The biaxial strain in the (0001) plane at which the density of AlGa4P4N (R3m) attains 4.26 g/cm³, within 0.01 g/cm³, was located by means of PBEsol calculations in VASP 6.6.1. Runs are available at -4.5, -3, -1.5 and 0 % and at no other settings.

The search started at 0 %, where the value obtained was 4.07 g/cm³. It is known that stretching a crystal usually lowers its density. With the current value too low, the search moved to -1.5 %, where the result was 4.16 g/cm³. From a linear estimate through the last two runs, the target should be reached at roughly -3.2 %. At -3 %, the closest accessible setting, the value was 4.26 g/cm³. The result is within the tolerance, and no further runs were needed. In total the search took three runs.